## Setting the formation energy of Zr3Cu4Pb2 (P-62m) by variation of share of Cu replaced by Au

The question addressed was at what share of Cu replaced by Au the formation energy of Zr3Cu4Pb2 (P-62m) would be −0.092 eV/atom, with a tolerance of 0.010 eV/atom. It was answered by a series of optB88-vdW calculations in SIESTA. The calculations were restricted to 0, 25, 50, 75 and 100 %, and no other settings were available.

The first run, at 75 %, gave −0.148 eV/atom. This was lower than the target. A single result did not show in which direction to move, so the calculation was repeated at 100 %, which gave −0.210 eV/atom. A linear estimate from the last two runs placed the target near 52 %. The run was made at the closest available setting, 50 %, and gave −0.128 eV/atom. A linear estimate put the target at approximately 28 %. The closest setting that could be used was 25 %, where the result was −0.118 eV/atom. Although the previous step moved towards the target, it fell short, and a run at 0 % followed. The result was −0.053 eV/atom. The search therefore found no suitable setting. Of the two neighbouring settings 0 % and 25 %, whose results lay on either side of the target of −0.092 eV/atom, 25 % was closer, with −0.118 eV/atom. Linear interpolation gave an estimate of about 15 %.